## A search among crystals of three elements for a given longitudinal speed of sound

This page tracks a search through 15 crystals of three elements for a longitudinal speed of sound of 6.92 km/s within 0.20 km/s, with each candidate calculated separately in VASP 6.6.1 at the PBEsol level.

Below is the volume per atom of every candidate as obtained in earlier calculations.

| candidate | structure | volume per atom (Å³) |
|---|---|---|
| ScInO3 | P3m1 | 11.7 |
| Zr3NbC4 | Pm-3m | 12.2 |
| Zn2HgTe3 | P6_3mc | 30.1 |
| ZnTeO4 | F-43m | 26.3 |
| TiTaSi | P-62m | 15.4 |
| GaBAs2 | P-4m2 | 17.8 |
| Ga2InSb3 | I-4m2 | 30.5 |
| TaV2N3 | R32 | 9.2 |
| BeMoO4 | F-43m | 19.7 |
| Ca3BiN | Pm-3m | 22.8 |
| Sn2SeO3 | R-3m | 17.0 |
| Ag3BrCl2 | I4/mmm | 21.1 |
| K2AuBi | Cmcm | 34.3 |
| AlB3As4 | P-43m | 15.9 |
| HfGeO4 | P2_1/c | 10.8 |

Among crystals of three elements, a larger volume per atom has mostly gone together with a lower longitudinal speed of sound in earlier results. We use this to choose the next candidate. A first calculation for ScInO3 gives a longitudinal speed of sound of 5.92 km/s. Below target. A candidate with a smaller volume per atom is taken: TaV2N3, volume per atom = 9.2 Å³, giving 8.42 km/s. From a straight line through the previous two points, the target should correspond to a volume per atom near 10.7 Å³. HfGeO4, with 10.8 Å³, is the closest candidate left and comes out at 6.82 km/s. Since the result agrees with the target value, 6.92 km/s, within the tolerance, this is the crystal we wanted.